Target: a lattice parameter b of 5.79 Å ± 0.01 Å for ZnAg6Sn (Pmm2), by adjusting the pressure. Calculations: PET-MAD-S 1.6, UPET. The calculations can be run at 0, 2.5, 5 and 10 GPa and at no other settings.

At 2.5 GPa, the calculation gives 5.84 Å. So far the result is too high. It is known that pressure usually shortens the lattice parameters, so 10 GPa is the next setting to try. It gives 5.70 Å.

From a linear estimate the target lies at about 5.2 GPa. Running at the nearest setting, 5 GPa, yields 5.79 Å. With this result inside the tolerance, the search is complete.